A band gap of 6.601 eV, within 0.200 eV, is sought among 12 crystals that contain rubidium, calculating the candidates one by one with r2SCAN in GPAW 26.7.0.

The table gives the known mean atomic mass of each candidate.

```
candidate,structure,mean atomic mass (u)
RbK3Sn2I12,P1,109.05
CsRbIn2Cl6,F-43m,66.07
Cs2RbAgF6,Fm-3m,57.31
RbAsF6,R-3,34.30
RbAgO,I4/mmm,69.78
CsRb3Li2In2Cl12,R3m,52.91
Cs3RbLi2In2Cl12,R3m,57.66
Rb2Li2SeS,P2_1/m,49.31
CsRbLiInCl6,R3m,55.28
RbICl2,R-3m,70.82
RbGeIBr2,P4/mmm,88.96
RbWAs2F,P4/mmm,87.63
```

The choice is guided by earlier results for crystals that contain rubidium, in which the band gap is mostly smaller where the mean atomic mass is higher.

Starting with RbK3Sn2I12, the result is 1.122 eV. This result is too low, so a crystal with a lower mean atomic mass is taken next: CsRb3Li2In2Cl12, with a mean atomic mass of 52.91 u. It gives 3.983 eV. Since the result is too low, RbAsF6 is taken next, with its lower mean atomic mass of 34.30 u. It gives 6.517 eV. The result meets the target of 6.601 eV within the tolerance, so this is the crystal sought.